I sought the strain along [111] under uniaxial stress at which the volume per atom of AlB3N4 (P-43m) reaches 7.126 Å³ within 0.020 Å³, using PBE calculations in Quantum ESPRESSO 7.5. Calculations can be carried out only at the following settings: 0, +1.5, +3 and +4.5 %.

My first run used +1.5 % and gave a value of 7.157 Å³.

The value obtained so far was too high. Since stretching a crystal usually gives it more volume, I chose 0 % as the next setting, which gave 7.081 Å³. Neither 0 % nor +1.5 % brought the result within the tolerance, although these adjacent settings bracket the target of 7.126 Å³. The best of the two is +1.5 %, at 7.157 Å³. By linear interpolation, the target would be met at approximately +0.9 %.